The aim is to find, among 15 crystals that contain gallium, one with a longitudinal speed of sound of 3.842 km/s to within 0.200 km/s. Candidates are calculated one after another using PBEsol in VASP 6.6.1.

Each candidate's mean nearest-neighbour distance, from earlier calculations, appears in the table below.

```
candidate,mean nearest-neighbour distance (Å)
LiGaInPt (F-43m),2.739
Ga4SbAsP2 (P-42m),2.425
Ga2InAs3 (I-4m2),2.492
AlGaCu (half-Heusler),2.474
Ga4As2BrCl (Pm),2.449
LaGa2Ag3O6 (C2/m),2.060
YSc2GaN4 (P2/m),2.215
YGaO3 (P6_3/mmc),1.987
SrGa2Pt3 (P6/mmm),2.676
Al2GaInO6 (R3),1.922
Al2GaAs3 (P3m1),2.456
Al4GaP5 (Imm2),2.365
ScAl2GaN4 (R-3m),2.082
Al2GaAsP2 (Cm),2.378
Al7GaP8 (Pm),2.364
```

Guided by earlier results for crystals that contain gallium, in which a larger mean nearest-neighbour distance mostly came with a lower longitudinal speed of sound, the search picks its candidates accordingly.

For the first candidate, Ga4SbAsP2, the longitudinal speed of sound comes out as 5.102 km/s. This is too high, so a crystal with a larger mean nearest-neighbour distance comes next: Ga2InAs3, whose mean nearest-neighbour distance is 2.492 Å. It gives 4.511 km/s. A larger mean nearest-neighbour distance is needed after this high result, and SrGa2Pt3, at 2.676 Å, is calculated next, giving 4.356 km/s. The value is above the target. Moving to a larger mean nearest-neighbour distance, the search turns to LiGaInPt (2.739 Å), which gives 3.729 km/s. Since its value falls within the tolerance, this crystal is the one sought.